# Finding the biaxial strain in the (111) plane at which ZrPtGe (half-Heusler) attains a chosen strain normal to the plane

The aim here is to find at which biaxial strain in the (111) plane the strain normal to the plane of ZrPtGe (half-Heusler) comes to 0.855 %, within 0.200 %. I answer this with MACE-MPA-0 calculations in MACE. Calculations can be carried out only at the following settings: -2, -1, +1 and +2 %.

I began at −2 % and obtained 1.900 %.

Given that a crystal that is stretched in a plane usually gets thinner across it, and that the value so far was too high, the appropriate next setting was −1 %. At this setting I found 0.916 %.

The result agrees with the target within the tolerance, and the search was complete after two runs.